Here 12 crystals that contain sulfur are screened for an effective hole mass of 0.265 mₑ, with a tolerance of 0.020 mₑ, by calculating one candidate after the other with GLLB-SC in GPAW. The geometries used here come from an earlier relaxation with PBE. Earlier calculations already give the minimum direct gap for every candidate, as listed here:

```
candidate          minimum direct gap (eV)
Zn8Te3Se3S2 (Pm)                     1.056
Pb2TeS (Pm)                          1.233
MgHg2SeS2 (P3m1)                     0.829
YTlS2 (R-3m)                         3.930
Zn2TeS (P-4m2)                       1.694
Cd4SeS3 (P3m1)                       1.742
ScTlS2 (P6_3/mmc)                    3.038
Zn3SeS2 (P3m1)                       2.560
Mg2Zn2SeS3 (Amm2)                    3.785
BeCd2SeS2 (P3m1)                     2.082
NaYS2 (R-3m)                         5.159
GeSnS2 (R3m)                         0.566
```

Among crystals that contain sulfur, earlier results indicate that a larger minimum direct gap usually goes with a larger effective hole mass. That trend is used to guide the search.

BeCd2SeS2 was calculated first and gives an effective hole mass of 0.472 mₑ.

As the result lies above the target, the search continues with GeSnS2, where the minimum direct gap is smaller at 0.566 eV, and obtains 0.225 mₑ.

From a straight line through the last two points, the target should lie at a minimum direct gap of around 0.812 eV. MgHg2SeS2, at 0.829 eV, is the closest of those left and gives 0.206 mₑ.

For MgHg2SeS2 the value went the wrong way despite the rule of thumb, which shows that the minimum direct gap alone does not decide the outcome. Even so, the search goes on. Being too low, this calls for a candidate with a minimum direct gap that is larger. Pb2TeS, at 1.233 eV, gives 0.197 mₑ.

This is a step away from the target for Pb2TeS, which the rule of thumb did not predict, so the minimum direct gap is not the whole story. The search continues with the remaining candidates. As the result lies below the target, the search continues with Cd4SeS3, where the minimum direct gap is larger at 1.742 eV, and obtains 0.422 mₑ.

The last two results, joined by a straight line, suggest a minimum direct gap of about 1.387 eV. That makes Zn2TeS the next choice, with 1.694 eV, and it returns 0.269 mₑ.

This crystal fits the requirement, so no further candidates need to be checked.